The aim is to find, among 8 crystals of space group I4_1/a, one whose elastic constant C13 comes to 50 GPa, within 3 GPa. I ran PET-OMat-S in UPET for one candidate at a time. From earlier calculations I already have the volume per atom of every candidate. They are listed here:

```
candidate,volume per atom (Å³)
WAsO4,11.050
MnZnF4,12.188
ZrV2H4,8.384
CdNi2O4,11.450
KCoO4,16.705
CaWO4,13.570
In4Ni,23.303
ZnCdF4,13.188
```

The choice of candidates follows earlier results for crystals of space group I4_1/a: there, those whose volume per atom is larger mostly have an elastic constant C13 that is lower.

For the first candidate, ZrV2H4, I obtained 114 GPa.

The result was above the target, so the next run was KCoO4, with its larger volume per atom of 16.705 Å³. It gave 13 GPa.

Following a straight line through the last two results leads to a volume per atom of about 13.657 Å³. I ran CaWO4, the nearest remaining candidate at 13.570 Å³, and obtained 42 GPa.

From a linear estimate through the last two results, the target lies near a volume per atom of 12.705 Å³. The closest remaining candidate is ZnCdF4, at 13.188 Å³. It gave 49 GPa.

The value is close enough to 50 GPa, so this crystal is the one I wanted, found after four runs.